Which of the crystals of four elements reaches a given mean nearest-neighbour distance

Using PET-MAD-S 1.6 in UPET, we work through 12 crystals of four elements, one at a time, in search of a mean nearest-neighbour distance of 2.249 Å within 0.030 Å. For all candidates, the mean atomic mass is known in advance, as the following table shows.

```json
[
  {"candidate": "ScAl2GaN4", "structure": "P3m1", "mean atomic mass (u)": 28.08},
  {"candidate": "Sr2MgWO6", "structure": "Fm-3m", "mean atomic mass (u)": 47.94},
  {"candidate": "Ga2InAg3C3", "structure": "P-62m", "mean atomic mass (u)": 68.21},
  {"candidate": "HfSi5Ge2C4", "structure": "Pmm2", "mean atomic mass (u)": 42.68},
  {"candidate": "Ba2SrTi3O9", "structure": "Cmmm", "mean atomic mass (u)": 43.32},
  {"candidate": "Ta2CuAgS6", "structure": "Cmmm", "mean atomic mass (u)": 72.57},
  {"candidate": "TaZn2BAs4", "structure": "I-4", "mean atomic mass (u)": 77.78},
  {"candidate": "Ba2Sn2N3F3", "structure": "Cm", "mean atomic mass (u)": 61.11},
  {"candidate": "CdHg3Te3S", "structure": "Pmm2", "mean atomic mass (u)": 141.13},
  {"candidate": "RbK2ScCl6", "structure": "Fm-3m", "mean atomic mass (u)": 42.13},
  {"candidate": "GaIn3As2P2", "structure": "P-4m2", "mean atomic mass (u)": 78.25},
  {"candidate": "WMoSi2Ge2", "structure": "Amm2", "mean atomic mass (u)": 80.20}
]
```

Among crystals of four elements, a higher mean atomic mass mostly goes with a larger mean nearest-neighbour distance, according to earlier results. The search uses this to pick the next candidate.

The first candidate is WMoSi2Ge2, and its mean nearest-neighbour distance comes out as 2.616 Å.

Since the result is too high, the next candidate has a lower mean atomic mass. We choose HfSi5Ge2C4 (42.68 u) and obtain 2.044 Å.

A straight line through the last two results puts the target at a mean atomic mass of about 56.13 u. Of the remaining candidates, Ba2Sn2N3F3 comes closest, with 61.11 u, and gives 2.236 Å.

This crystal is the one the search looks for, so it ends here.